Among 8 crystals that contain sodium, we look for one with a formation energy of -2.83 eV/atom, to within 0.10 eV/atom. Each candidate is calculated in turn, with PBE in SIESTA. From earlier calculations we already know the volume per atom of each candidate:

| candidate | volume per atom (Å³) |
|---|---|
| NaLiP2F12 (R-3m) | 13.65 |
| NaLiAs2F12 (R-3m) | 15.27 |
| NaLiSb2F12 (R-3m) | 17.09 |
| K3NaPb8 (P3m1) | 36.21 |
| Na8Li3InPb4 (P-6m2) | 29.86 |
| NaYO2 (R-3m) | 14.24 |
| Cs2NaAgF6 (I4/mmm) | 17.99 |
| Na4Mg2CS2 (P4/mmm) | 20.82 |

We can use a trend from earlier results. For crystals that contain sodium, the formation energy is mostly higher where the volume per atom is larger.

Starting with K3NaPb8, we get -0.20 eV/atom. Too high, so we move to a smaller volume per atom and try Cs2NaAgF6 (17.99 Å³), which gives -2.35 eV/atom. By a linear estimate, the target should sit at a volume per atom near 13.92 Å³. So we try NaLiP2F12, whose volume per atom of 13.65 Å³ is closest, and obtain -2.80 eV/atom. This is the crystal we were looking for, found after three runs.